Among 13 crystals of space group R3m, one is sought whose volume per atom equals 14.97 Å³ to within 0.60 Å³. Candidates are calculated one by one with PET-OMat-S in UPET 0.3.1.

Listed below is the mean atomic mass, already available, for each candidate.

```json
[
  {"candidate": "Si4Ge3SnC8", "mean atomic mass (u)": 34.1},
  {"candidate": "Ga3BSb4", "mean atomic mass (u)": 88.4},
  {"candidate": "In4Sb2PN", "mean atomic mass (u)": 93.5},
  {"candidate": "Al3GaSb3As", "mean atomic mass (u)": 73.9},
  {"candidate": "CdSn4Te2S3", "mean atomic mass (u)": 93.9},
  {"candidate": "TiAl2Co", "mean atomic mass (u)": 40.2},
  {"candidate": "ScAgS2", "mean atomic mass (u)": 54.2},
  {"candidate": "Al3CoNi", "mean atomic mass (u)": 39.7},
  {"candidate": "LaCrFeO4", "mean atomic mass (u)": 44.4},
  {"candidate": "BeCd4Te4Se", "mean atomic mass (u)": 104.8},
  {"candidate": "CuSeCN", "mean atomic mass (u)": 42.1},
  {"candidate": "MgCd4SeS4", "mean atomic mass (u)": 68.1},
  {"candidate": "Al2TeC", "mean atomic mass (u)": 48.4}
]
```

For crystals of space group R3m, earlier results indicate that the volume per atom is mostly larger where the mean atomic mass is higher. This serves as a guide.

The search starts with Al2TeC, which gives 19.44 Å³.

The value lies above the target. Next comes Si4Ge3SnC8, which has a lower mean atomic mass, namely 34.1 u, and gives 11.83 Å³.

A straight line through the last two results puts the target at a mean atomic mass of about 40.0 u. Of the remaining candidates, TiAl2Co is nearest, with 40.2 u. It gives 14.67 Å³.

The target was 14.97 Å³. This crystal meets it within the tolerance, so the search stops here.